**Matching a target formation energy among crystals that contain chromium**

We search 14 crystals that contain chromium for one with a formation energy of -0.701 eV/atom within 0.100 eV/atom, calculating the formation energy with PBE in GPAW for one candidate at a time.

The table collects the mean atomic mass of the candidates, which we know before starting.

```
candidate	structure	mean atomic mass (u)
Cr6AlSi	Pm-3	46
CrFeO3	R3c	31
CrW7	C2/m	167
ZrCrN2	P4/mmm	43
ScCrO3	R32	29
La2CrFeO6	R-3	48
CrFeB8	P2/m	19
LiCr4AlS8	F-43m	36
TaCr	Cmmm	116
Cr2CuS4	spinel	42
La2CrAlO6	R-3	45
CrWO2	P-6	67
Cr2Te3	R-3	97
HfCrGa4	Pmmm	85
```

In earlier results for crystals that contain chromium, the formation energy is mostly higher where the mean atomic mass is higher. This guides which candidate we examine next.

The search begins with HfCrGa4, which yields -0.058 eV/atom. To bring the value down, we select CrWO2, whose mean atomic mass of 67 u is lower, and obtain -0.747 eV/atom. This crystal meets the requirement, and no further candidates need checking.